The density of crystals with the cubic Laves structure that contain silicon: a targeted search

The question addressed here is which of 10 crystals with the cubic Laves structure that contain silicon reaches a density of 5.287 g/cm³, allowing a deviation of 0.200 g/cm³. Candidates were calculated singly with PBE in the unnamed plane-wave code. The table below lists the mean atomic mass of each candidate, which is already known.

```
candidate  mean atomic mass (u)
Si2Se                     45.05
ZrSi2                     49.13
TaSi2                     79.04
Nb2Si                     71.30
SiGe2                     57.78
Y2Si                      68.63
Si2Sn                     58.29
TiSi2                     34.68
Sc2Si                     39.33
WSi2                      80.00
```

Earlier results for crystals with the cubic Laves structure that contain silicon show that those with a higher mean atomic mass mostly have a higher density. This tendency guides the choice of the next candidate.

1. The search begins with TaSi2, which gives 9.355 g/cm³.
2. The value lies above the target. ZrSi2, whose mean atomic mass is lower at 49.13 u, is therefore calculated next and gives 5.250 g/cm³.

Since the value is within the tolerance, this crystal is identified as the one sought, and no further candidates need to be examined.